### Among nitrogen interstitials: finding a crystal with a given defect formation energy

The task was to find a crystal with a defect formation energy of 3.85 eV, within 0.08 eV, among 10 nitrogen interstitials. Calculations used MACE-MPA-0+D3(BJ) in MACE, one crystal after another.

We started from earlier results. The table gives the maximum shift of a host atom for each candidate.

| candidate | crystal structure | defect | max. shift of a host atom (Å) |
|---|---|---|---|
| Ge2SiN4 | Cc | N interstitial, cell of 29 atoms | 0.972 |
| Bi6Te5Se | P3m1 | N interstitial, cell of 37 atoms | 0.586 |
| Mg3ZnSi4N8 | P1 | N interstitial, cell of 33 atoms | 0.611 |
| Mg4HfN4 | P-43m | N interstitial, cell of 37 atoms | 0.573 |
| ScInN2 | P3m1 | N interstitial, cell of 37 atoms | 0.454 |
| Na3BN2 | P2_1/c | N interstitial, cell of 25 atoms | 0.371 |
| AlGaInN3 | P3m1 | N interstitial, cell of 25 atoms | 0.684 |
| Si2Ge3SnN8 | Pm | N interstitial, cell of 29 atoms | 0.559 |
| SiGeN2O | Cc | N interstitial, cell of 31 atoms | 1.418 |
| Bi4Te3 | R-3m | N interstitial, cell of 29 atoms | 0.626 |

The choice followed earlier results for nitrogen interstitials. In these, the defect formation energy was mostly higher where the maximum shift of a host atom was larger.

The first candidate was the N interstitial in Bi4Te3. Its defect formation energy came out as 2.15 eV.

The result was below the target. We chose the N interstitial in Ge2SiN4, whose maximum shift of a host atom was larger at 0.972 Å. It gave 3.03 eV.

Fitting a straight line to the last two results gave a maximum shift of a host atom of about 1.294 Å. The next run was on the N interstitial in SiGeN2O, with 1.418 Å. The value was 3.82 eV.

That was within the tolerance, so this crystal was the one sought. No more crystals were tried.